### Search among crystals of space group I4/mmm for a given maximum zone-centre phonon frequency without LO shift

Task: find which of 9 crystals of space group I4/mmm has a maximum zone-centre phonon frequency without LO shift of 379.9 cm⁻¹, within 20.0 cm⁻¹. The maximum zone-centre phonon frequency without LO shift is calculated for one candidate at a time with MACE-MPA-0 in MACE 0.3.16. The mean nearest-neighbour distance of every candidate is known from earlier calculations and is listed below.

\begin{tabular}{lr}
\hline
candidate & mean nearest-neighbour distance (Å) \\
\hline
Hf3Nb2O10 & 2.188 \\
ThAl8Fe4 & 2.617 \\
Hf3Nb2Se10 & 2.802 \\
Rb2Li2Br2O & 2.625 \\
Hf3Nb2S10 & 2.662 \\
K2La2Si3O10 & 1.959 \\
InCd2SbO2 & 2.377 \\
NiCu2Ru & 2.570 \\
Hf2Cd & 3.090 \\
\hline
\end{tabular}

Earlier results for crystals of space group I4/mmm indicate that those with a larger mean nearest-neighbour distance mostly have a lower maximum zone-centre phonon frequency without LO shift, and the search uses this.

The search starts with Hf3Nb2O10, whose maximum zone-centre phonon frequency without LO shift comes out as 660.7 cm⁻¹. The result lies above the target, so the search moves to a larger mean nearest-neighbour distance. NiCu2Ru, at 2.570 Å, gives 247.5 cm⁻¹. A straight line through the last two results puts the target at a mean nearest-neighbour distance of about 2.448 Å. Of the remaining candidates, InCd2SbO2 comes nearest (2.377 Å) and gives 370.0 cm⁻¹. The crystal therefore meets the target 379.9 cm⁻¹, which completes the search.